Screening of crystals that contain titanium for a specified formation energy

Which of the 14 crystals that contain titanium has a formation energy of -1.0505 eV/atom, within 0.0600 eV/atom? To answer this, candidates were calculated one after another with PET-OMat-S in UPET. The mean nearest-neighbour distance of each candidate, as obtained in earlier calculations, appears in the table below.

```
candidate	mean nearest-neighbour distance (Å)
TiAl2Co2 (I4/mmm)	2.54
ZrHf4TiN6 (C2/m)	2.23
Zr2TiN3 (P-3m1)	2.23
Ti3MoN4 (Cmmm)	2.12
TiTa3NbC5 (Imm2)	2.21
TiNb4CN4 (R3m)	2.19
Ti2Ta2Si3Ge (Pm)	2.67
Ti2CN (R-3m)	2.14
TiVIrMo (F-43m)	2.67
TiSi2N4 (I-42d)	1.79
Ti2V2CN (I-4m2)	2.00
Ti3TaMn4 (C2/m)	2.58
TiTaSi4 (Amm2)	2.52
ZrTi3Si2Ge2 (Pm)	2.56
```

The selection relied on a trend seen in earlier results for crystals that contain titanium, in which a larger mean nearest-neighbour distance usually accompanies a higher formation energy.

1. For the first candidate, Ti3TaMn4, the calculation gave -0.2956 eV/atom.
2. The result lies above the target. The next candidate, TiNb4CN4, has a smaller mean nearest-neighbour distance (2.19 Å) and gave -1.0192 eV/atom.

As the value lies within the tolerance, this is the crystal sought, found after two runs.